This workflow searches for the strain along [100] under uniaxial stress that brings the density of ThGeO4 (I4_1/amd) to 7.156 g/cm³ (tolerance 0.006 g/cm³). Each run is a PBEsol calculation in VASP 6.6.1. Calculations can be carried out only at -3, -2, -1 and 0 %, so any answer is restricted to these settings.

We start at -2 %, which gives 7.237 g/cm³.

Because stretching a crystal usually lowers its density and the current value is too high, the workflow selects 0 % as the next setting. It returns 7.153 g/cm³.

This meets the target of 7.156 g/cm³ within the tolerance, which concludes the search.